# Finding the biaxial strain in the (11-20) plane that gives GaN (wurtzite) the wanted density

For GaN (wurtzite), I look for the biaxial strain in the (11-20) plane that brings the density to 6.15 g/cm³, with a tolerance of 0.01 g/cm³. Each run is a Stillinger-Weber calculation in LAMMPS. For this question, I am limited to -1.2, 0, +1.2 and +2.4 %.

The first run, at +2.4 %, gives 5.88 g/cm³.

My result is too low at this point. Since stretching a crystal usually lowers its density, the next setting should be +1.2 %. It gives 5.96 g/cm³.

Fitting a straight line through the two latest runs, I estimate -1.7 %. At -1.2 %, the closest setting available, the value is 6.15 g/cm³.

That is close enough to the target of 6.15 g/cm³, and I stop after three runs.